Searching films with (11-20) faces that contain iodine for a given ionisation energy

Aim: among 8 films with (11-20) faces that contain iodine, find one with an ionisation energy of 5.95 eV, within 0.08 eV. Candidates are calculated one by one with HSE06@PBE in GPAW. The structures used here were relaxed in advance at the PBE level.

The band gap of every candidate is already known from earlier calculations. The values are these.

```
candidate	crystal structure	film	band gap (eV)
LiGaAsI(11-20)	R3m	8.3 Å	2.036
Li4IN(11-20)	R-3m	5.8 Å	2.690
Cs6IClO2(11-20)	P-6m2	8.1 Å	2.754
CaIF(11-20)	P6_3/mmc	11.0 Å	4.722
CsRbI2(11-20)	R-3m	10.8 Å	4.325
Cs2IF(11-20)	R-3m	4.8 Å	4.463
Mg2AsI(11-20)	R3m	4.5 Å	2.578
Sr2IBrCl2(11-20)	R3m	9.6 Å	4.733
```

For films with (11-20) faces that contain iodine, earlier results link a larger band gap with a higher ionisation energy in most cases. That trend steers the choice of candidate.

For Mg2AsI(11-20), the first candidate, the ionisation energy is 5.71 eV. Too low. The next candidate should have a larger band gap, so Cs6IClO2(11-20) (2.754 eV) is tried. It gives 3.76 eV. Against the rule of thumb, Cs6IClO2(11-20) ends up further from the target. Clearly band gap is not the only factor. The search goes on. Since the value is too low, Sr2IBrCl2(11-20) is chosen for its larger band gap of 4.733 eV. Its result is 7.29 eV. Too high. The next candidate should have a smaller band gap, so CsRbI2(11-20) (4.325 eV) is tried. It gives 5.91 eV. The crystal matches the target of 5.95 eV, so no further crystals need checking.